Among 10 crystals that contain molybdenum, the search looks for a density of states near the Fermi level of 0.594 states/eV per atom, within 0.020 states/eV per atom. Each candidate is calculated in turn with PBE in the unnamed plane-wave code. Earlier calculations give the following mean nearest-neighbour distance for the candidates.

```
candidate    structure  mean nearest-neighbour distance (Å)
TiCrMo2B4         Amm2                                2.047
TaW2MoN4          P3m1                                2.176
Zr2Mo2Si3Ge         Pm                                2.596
CuRh2Mo2          I4mm                                2.686
Cr2MoN3           Immm                                2.064
NbMoN2            P3m1                                2.186
Hf2TiMoSi4        Pmm2                                2.647
HfTi2MoSi4        Pmmm                                2.595
TaW2Mo2C5         P3m1                                2.201
Nb3Mo2N5          C2/m                                2.138
```

The choice is guided by earlier results for crystals that contain molybdenum: where the mean nearest-neighbour distance is larger, the density of states near the Fermi level is mostly higher as well.

For TaW2MoN4, the first candidate, the result is 0.326 states/eV per atom.

The result falls short, so the search moves to a larger mean nearest-neighbour distance: Zr2Mo2Si3Ge (2.596 Å) yields 0.761 states/eV per atom.

Too high, so next is TaW2Mo2C5, with its smaller mean nearest-neighbour distance (2.201 Å). It comes out at 0.287 states/eV per atom.

Too low. Next comes HfTi2MoSi4, with a larger mean nearest-neighbour distance of 2.595 Å, giving 0.606 states/eV per atom.

That matches the target of 0.594 states/eV per atom, so this is the crystal sought. The search ends after four runs.